Target: a mean nearest-neighbour distance of 2.114 Å for MgO (rock salt), to within 0.001 Å. Variable: biaxial strain in the (110) plane. Calculations: PBEsol, GPAW 26.7.0. Calculations are available only at -0.8, 0, +0.8 and +1.6 %.

An initial calculation at 0 % gives 2.109 Å.

The result is too low. The next setting, +0.8 %, was taken on the side indicated by the fact that stretching a crystal usually moves its atoms apart. It gave 2.114 Å. This satisfies the tolerance for the target value 2.114 Å, and the search ends after two runs.